**Band gap among crystals of space group P-43m that contain sulfur**

Which of 13 crystals of space group P-43m that contain sulfur has a band gap of 1.19 eV, within 0.09 eV? Candidates are calculated one after another with HSE06@PBE in GPAW 26.7.0. Structural relaxation preceded these calculations and was done with PBE.

Below, the candidates appear with their mean atomic mass, which is known in advance.

| candidate | mean atomic mass (u) |
|---|---|
| NaLi4Ag3S4 | 41.9 |
| MgZn3S4 | 43.6 |
| Cd4Se3S | 89.8 |
| Be4Se3S | 38.1 |
| Zr3HfS8 | 59.1 |
| Cd4SeS3 | 78.1 |
| Li4InAg3S4 | 49.5 |
| Cd4TeS3 | 84.2 |
| Zn4S3O | 46.7 |
| KLi4Ag3S4 | 43.2 |
| Mg3CdS4 | 39.2 |
| Cd4Te3S | 108.1 |
| Be4SeS3 | 26.4 |

Among crystals of space group P-43m that contain sulfur, a higher mean atomic mass has mostly gone with a smaller band gap in earlier results, and the search uses this to choose. Starting with MgZn3S4 gives 3.36 eV. Since the result exceeds the target, Cd4Te3S follows, its mean atomic mass being higher at 108.1 u. The result is 1.19 eV. This is the crystal the search was looking for, found after two runs.